At what share of Mg replaced by Zn does MgO (rock salt) have a longitudinal speed of sound of 7.0 km/s, within 0.1 km/s? This is determined by calculation, using PBE in VASP. The settings that can be calculated are 0, 25, 50, 75 and 100 %. Values in between cannot be run.

We began at 50 %, which gives 7.4 km/s. The result exceeds the target, but one run cannot show the trend. A second run at 75 % gives 6.7 km/s. Neither 50 % nor 75 % gives a result within tolerance, although the target of 7.0 km/s lies between them and no setting sits between the two. The closer of the pair is 75 %, with 6.7 km/s. Interpolating linearly gives an estimate of about 64 %.